## Candidates for a given maximum zone-centre phonon frequency without LO shift among crystals that contain tellurium

The question addressed is which of 12 crystals that contain tellurium has a maximum zone-centre phonon frequency without LO shift of 75.1 cm⁻¹, within 6.0 cm⁻¹. The maximum zone-centre phonon frequency without LO shift is calculated one candidate at a time with PBE+D3 in CP2K.

The mean nearest-neighbour distance of each candidate, as known from earlier calculations, is listed in the following table.

```
candidate   structure  mean nearest-neighbour distance (Å)
Sn2TeSeS2        P3m1                                 2.72
ZnTe           P6_3mc                                 2.65
Hg2TeS           P3m1                                 2.64
CdTe         wurtzite                                 2.84
HgPbTe2          P3m1                                 2.92
ZnHg2Te3        I-4m2                                 2.76
Sb2Te3           R-3m                                 3.08
ZnCdTeSe         P3m1                                 2.56
AsTe        rock salt                                 2.96
LiSbTe2          R-3m                                 3.02
Cd2Hg2TeS3       P3m1                                 2.59
InTe        rock salt                                 3.13
```

In choosing candidates, use is made of earlier results for crystals that contain tellurium, in which a lower maximum zone-centre phonon frequency without LO shift was mostly found where the mean nearest-neighbour distance was larger.

A first calculation was made for LiSbTe2, giving 212.2 cm⁻¹. The last result lies above the target, which points to a crystal with a larger mean nearest-neighbour distance. InTe, at 3.13 Å, produces 78.3 cm⁻¹. Since this crystal meets the target, it is taken as the result of the search, which required two runs.